Which of 12 crystals that contain iodine has a band gap of 0.557 eV, within 0.100 eV? To find out, we calculate the band gap for one candidate after another with PBE in Quantum ESPRESSO. Below is the formation energy of every candidate as obtained in earlier calculations.

| candidate | structure | formation energy (eV/atom) |
|---|---|---|
| CsRbLi4I6 | C2/m | -1.42 |
| CsI | CsCl type | -1.65 |
| CsSnI3 | P4/mbm | -1.09 |
| Tl3ICl2 | P-6m2 | -0.93 |
| CaPbPI | Pmm2 | -0.68 |
| CsPbIBr2 | P4/mmm | -1.31 |
| Cs2SnI6 | Fm-3m | -1.06 |
| CsTlIF2 | Imm2 | -1.78 |
| Cs2TiWI6 | P-3m1 | -0.77 |
| NaLuBiI | P4/mmm | -0.88 |
| Zr2Fe2AsI | R3m | -0.32 |
| Cs6I4O | R-3c | -1.51 |

Among crystals that contain iodine, a higher formation energy has mostly gone together with a smaller band gap in earlier results. We use this to choose the next candidate. A first calculation for Cs6I4O gives a band gap of 1.893 eV. That is too high, so a crystal with a higher formation energy is next: Cs2SnI6, whose formation energy is -1.06 eV/atom. It gives 0.254 eV. Fitting a straight line through the two most recent results gives a formation energy of about -1.14 eV/atom, and the nearest remaining candidate, CsSnI3 at -1.09 eV/atom, yields 0.630 eV. That matches the target of 0.557 eV closely enough, and this crystal is the one the search was after.